Identifying a candidate with the required substitution energy among chlorine-doped crystals

The aim is to find which of 14 chlorine-doped crystals has a substitution energy of 0.396 eV, to within 0.060 eV. The substitution energy is calculated for one candidate at a time with PET-OMAD-S+D3(BJ) in UPET. Earlier calculations give the following values of distance to the site's neighbours for the candidates.

| candidate | crystal structure | defect | mean distance to neighbours (Å) |
|---|---|---|---|
| Sb2Te2Se | C2/m | Cl-doped, cell of 30 atoms | 3.108 |
| GaS | R-3m | Cl-doped, +2.4% biaxial strain in the (0001) plane, cell of 64 atoms | 2.552 |
| HfSe2 | CdI2 type | Cl-doped, −0.75% biaxial strain in the (0001) plane, cell of 27 atoms | 2.655 |
| MgZnCdTe3 | P6_3mc | Cl-doped, cell of 36 atoms | 2.753 |
| Mo2SeS3 | P3m1 | Cl-doped, cell of 24 atoms | 2.453 |
| MoSeS | P-6m2 | Cl-doped, cell of 24 atoms | 2.461 |
| Cd4Hg2SeS5 | Cm | Cl-doped, cell of 36 atoms | 2.753 |
| Mg2SeS | R3m | Cl-doped, cell of 32 atoms | 2.597 |
| Cd2SeS | R-3m | Cl-doped, cell of 28 atoms | 2.841 |
| Sb2Te2S | P3m1 | Cl-doped, cell of 45 atoms | 2.925 |
| ZnCdSeS | R3m | Cl-doped, cell of 28 atoms | 2.619 |
| WS2 | P6_3/mmc | Cl-doped, cell of 24 atoms | 2.450 |
| Bi2Sb2Se3S3 | R3m | Cl-doped, cell of 30 atoms | 3.055 |
| Hg4Te3S | P-43m | Cl-doped, cell of 32 atoms | 2.878 |

Earlier results for chlorine-doped crystals show that those with a larger distance to the site's neighbours mostly have a lower substitution energy, and this guides the choice of candidates. Cl-doped Sb2Te2S is taken first, and its substitution energy is -0.338 eV. Since the result is below the target, Cl-doped HfSe2 is chosen next for its smaller distance to the site's neighbours of 2.655 Å. Its result is -0.802 eV. Contrary to expectation, Cl-doped HfSe2 takes the value further from the target, which shows that the distance to the site's neighbours does not determine everything. The search goes on. With the value below the target, a candidate with a smaller distance to the site's neighbours is needed, and Cl-doped WS2 (2.450 Å) gives 1.003 eV. Drawing a straight line through the two latest results gives a distance to the site's neighbours of about 2.519 Å. Cl-doped GaS, with 2.552 Å, is the nearest of those remaining and gives 0.428 eV. That matches the target of 0.396 eV to within tolerance, so this crystal is the one sought, found after four runs.